The aim here is to find, among 10 crystals that contain sulfur, one with a minimum direct gap of 0.618 eV to within 0.080 eV. Each candidate is calculated in turn using evGW@r2SCAN in VASP. We used crystal structures relaxed earlier with r2SCAN. The mean atomic mass is already known for each candidate and is listed below.

```
candidate          mean atomic mass (u)
TiSnS4 (P-4m2)                     49.1
AlAgS2 (P6_3/mmc)                  49.7
ZnS (P6_3mc)                       48.7
ZrSnS4 (P-4m2)                     56.4
CdHgSeS (Pmm2)                    106.0
Mg2GeSnS6 (R3)                     43.2
CdS (P6_3mc)                       72.2
MgS (P6_3mc)                       28.2
ZnCdSeS (Pmm2)                     72.2
LaNbS4 (I4_1/a)                    60.0
```

Earlier results for crystals that contain sulfur show that those with a higher mean atomic mass mostly have a smaller minimum direct gap, which helps guide the choice here. The first candidate is ZnCdSeS, with a minimum direct gap of 2.367 eV. Since the result is above the target, the next candidate should have a higher mean atomic mass. We pick CdHgSeS (106.0 u), which gives 0.640 eV. With 0.640 eV, CdHgSeS reaches the target of 0.618 eV, after two runs.